Search of crystals that contain selenium for a set value of band gap

The aim is to find which of 10 crystals that contain selenium has a band gap of 0.9 eV, to within 0.1 eV. The band gap is calculated with AM05 in SIESTA 5.4.2, one candidate at a time. All crystal structures were relaxed beforehand with r2SCAN. The mean atomic mass of each candidate is already known and is listed below.

```
candidate	mean atomic mass (u)
AlAgSe2 (Amm2)	73.2
AlAgSe2 (P-4m2)	73.2
Cd5SeS4 (Cm)	76.9
Sr3SeS2 (P-3m1)	67.7
Cd5SeS4 (R3m)	76.9
RuSe2 (Pa-3)	86.3
ZnCdHg4Te3Se3 (Cm)	133.3
Ca3SeS2 (P-3m1)	43.9
ZnHg5Te3Se3 (Cm)	140.7
In3AgSbAsSe2 (Pmm2)	100.9
```

Previous work on crystals that contain selenium shows that a higher mean atomic mass usually goes with a smaller band gap. Within crystals that contain selenium, this serves as a guide when choosing which candidate to calculate.

The search starts with ZnHg5Te3Se3, which gives 0.0 eV. Since the result falls short of the target, ZnCdHg4Te3Se3 is chosen next for its lower mean atomic mass of 133.3 u. Its value is 0.0 eV. The result is below the target, which points to a crystal with a lower mean atomic mass. In3AgSbAsSe2, whose mean atomic mass is 100.9 u, gives 0.0 eV. Too low, so the search moves to a lower mean atomic mass. AlAgSe2 (P-4m2), at 73.2 u, yields 0.9 eV. This crystal matches the target within the tolerance and is the one sought.